For GaAs (zinc blende), we looked for the strain along [110] under uniaxial stress at which the bulk modulus was 72.02 GPa, give or take 0.40 GPa. We ran PBEsol in Quantum ESPRESSO 7.5 at one setting after another. We restricted ourselves to -2.4, -1.2, 0, +1.2 and +2.4 %, because no calculations could be carried out at any other setting.

As a starting point we chose 0 %. The result was 69.73 GPa. The result was too low. With only one point we could not know which way to go, so a second run at +1.2 % followed. It gave 67.83 GPa. A straight line through the last two runs reached the target at about -1.4 %. The nearest setting available was -1.2 %, which gave 72.06 GPa. That result fell within the tolerance of the target, and we ended the search after three runs.